### The biaxial strain in the (001) plane that gives InSb (I-4m2) a chosen volume per atom

At which biaxial strain in the (001) plane does the volume per atom of InSb (I-4m2) reach 26.60 Å³? A deviation of 0.03 Å³ is allowed. The runs use PET-OMAD-S in UPET. The settings at which a calculation may be performed are restricted to -1, -0.5, 0, +0.5 and +1 %.

Start at 0 %. The result is 26.70 Å³.

So far the result was too high. It is known that stretching a crystal usually gives it more volume. That pointed to -0.5 % as the next setting. The run gave 26.53 Å³. Between -0.5 % and 0 % there is no other setting. The target, 26.60 Å³, falls between their results. Neither is close enough. The best result is 26.53 Å³, from -0.5 %. Interpolating linearly gives an estimate of about -0.29 %.